## Selecting a crystal by volume per atom from among crystals of three elements

Which of the 12 crystals of three elements has a volume per atom of 42.1 Å³, to within 0.6 Å³? The volume per atom is calculated for one candidate at a time with rev-vdW-DF2 in Quantum ESPRESSO.

The candidates, with their known values of mean atomic mass, are as follows.

| candidate | structure | mean atomic mass (u) |
|---|---|---|
| W3MoSe8 | Pmm2 | 106.6 |
| AlGaO3 | R3m | 28.9 |
| GaAuH4 | Cmmm | 45.1 |
| SnPbI4 | P2/m | 138.9 |
| Ge2Bi2O5 | P-3m1 | 71.5 |
| Ge3SnO6 | R3 | 43.3 |
| ScBN2 | P-3m1 | 20.9 |
| In2Ge2O5 | P-3m1 | 50.5 |
| Ga2Ge3Se6 | R3m | 75.6 |
| SiPb6C3 | R3m | 130.7 |
| AlBN2 | C2/m | 16.5 |
| NbSbI | P-6m2 | 113.9 |

The choice of candidate is guided by earlier results for crystals of three elements: in these, the mean atomic mass and volume per atom mostly rise together, so a higher mean atomic mass points to a larger volume per atom. We begin with Ga2Ge3Se6, which gives 22.7 Å³. The result lies below the target. We therefore move to a higher mean atomic mass and try SiPb6C3 (130.7 u), which gives 22.5 Å³. The result for SiPb6C3 moved away from the target, contrary to the rule of thumb, so the mean atomic mass does not determine the outcome on its own. The search continues. Since the value is too low, SnPbI4 is tried next because of its higher mean atomic mass of 138.9 u. Its result is 41.9 Å³. This crystal meets the target of 42.1 Å³, which concludes the search after three runs.